Which of these 8 crystals of three elements has a minimum direct gap of 2.75 eV, to within 0.10 eV? We work through them one at a time with PBE0@PBE in GPAW 26.7.0. The atomic positions and cell shapes used here were obtained earlier with PBEsol. We have the mean atomic mass for all candidates in hand. Here it is.

```
candidate         mean atomic mass (u)
SnSiO4 (P6_3mc)                  35.13
ZrTeO4 (Cmmm)                    47.14
Si4SnC5 (I-4)                    29.11
CaZnO2 (P-4m2)                   34.36
GaInP2 (Cm)                      61.62
BeCd2Se3 (I-4m2)                 78.46
HfSnO4 (P2_1/m)                  60.20
AlIn3O6 (Cm)                     46.74
```

Earlier results tell us that for crystals of three elements, the minimum direct gap is mostly smaller when the mean atomic mass is higher. That guides the choice here.

First up is SnSiO4, with a result of 5.69 eV. Too high. The next candidate is BeCd2Se3, with a higher mean atomic mass of 78.46 u, and it gives 2.71 eV. That is within the tolerance, so this is the crystal we were looking for.